At which biaxial strain in the (11-20) plane does the minimum direct gap of ZnSnO3 (R3c) reach 1.269 eV, within 0.010 eV? To answer this, calculations with PBEsol+D3(BJ) in SIESTA are run at several settings. The structures used here were not relaxed with the same method but had been relaxed beforehand with HSE06. The settings available for the runs are limited to -0.75, 0, +0.75 and +1.5 %.

At 0 %, the initial run gives a value of 1.362 eV. So far the value is above the target. To learn which way to go, we make a second run at +1.5 %, and it returns 1.181 eV. The linear estimate based on the two most recent runs is about +0.77 %. Since +0.75 % is the nearest setting available, we calculate there and find 1.272 eV. With this result inside the tolerance, the search stops, having taken three runs in total.

To close this part, the table below summarizes every run in the sequence in which it was carried out.

```
strain (%)  minimum direct gap (eV)
0                             1.362
1.5                           1.181
0.75                          1.272
```